Can one of 10 crystals that contain lithium reach a band gap of 2.98 eV? A match within 0.10 eV counts. We test candidates one after another with PBE0@PBE, run in GPAW 26.7.0. These calculations start from structures that were already relaxed with PBEsol.

Here are the candidates with their mean atomic mass, which is already known.

| candidate | mean atomic mass (u) |
|---|---|
| LiNO2 (Imm2) | 13.2 |
| Li7BiO6 (R3) | 25.3 |
| Li2Ta2PbO7 (I4/mmm) | 57.9 |
| LiCl (wurtzite) | 21.2 |
| Li2S (antifluorite) | 15.3 |
| KLiTaNbS6 (R3) | 51.2 |
| LiNO3 (R-3c) | 13.8 |
| LiGaSe2 (P-4m2) | 58.7 |
| SrLi4Se2Br2 (P4/mmm) | 48.1 |
| Cs2LiBiBr6 (Fm-3m) | 96.1 |

Among crystals that contain lithium, a higher mean atomic mass mostly goes with a smaller band gap, according to earlier results. The search uses this to pick the next candidate.

1. The search begins with LiNO2. The calculation gives 4.77 eV.
2. That is too high. So the next crystal should have a higher mean atomic mass. We pick SrLi4Se2Br2, with 48.1 u. It gives 4.54 eV.
3. The result is above the target. We turn to a crystal with a higher mean atomic mass: LiGaSe2, at 58.7 u. Its result is 2.93 eV.

The result is within the tolerance of the target value. This crystal is the answer.